For 12 crystals of two elements, the Young's modulus is computed one by one with PW91 using Quantum ESPRESSO, until a value of 57 GPa within 10 GPa is found.

Earlier calculations have given the mean nearest-neighbour distance for every candidate. These values are collected below.

| candidate | mean nearest-neighbour distance (Å) |
|---|---|
| AlAs (wurtzite) | 2.4778 |
| YS (rock salt) | 2.7652 |
| HfN (rock salt) | 2.2711 |
| CoSi2 (fluorite) | 2.3223 |
| YN (rock salt) | 2.4512 |
| InP (wurtzite) | 2.5785 |
| ZrN (rock salt) | 2.2972 |
| YBi (rock salt) | 3.1639 |
| YIn3 (Cu3Au type) | 3.2905 |
| AuPt (CsCl type) | 2.7924 |
| AlSb (wurtzite) | 2.6889 |
| InP (zinc blende) | 2.5805 |

The choice is guided by earlier results for crystals of two elements, in which the Young's modulus is mostly lower where the mean nearest-neighbour distance is larger. A first calculation is made for YS, giving 112 GPa. Too high a value calls for a larger mean nearest-neighbour distance, and AuPt, with 2.7924 Å, is calculated next, yielding 82 GPa. The value exceeds the target. Next, YBi is chosen for its larger mean nearest-neighbour distance (3.1639 Å), and 79 GPa is obtained. Since the result is too high, a larger mean nearest-neighbour distance is required. The candidate YIn3 (3.2905 Å) gives 63 GPa. This crystal is accordingly taken as the one that was looked for, and no further crystals are examined.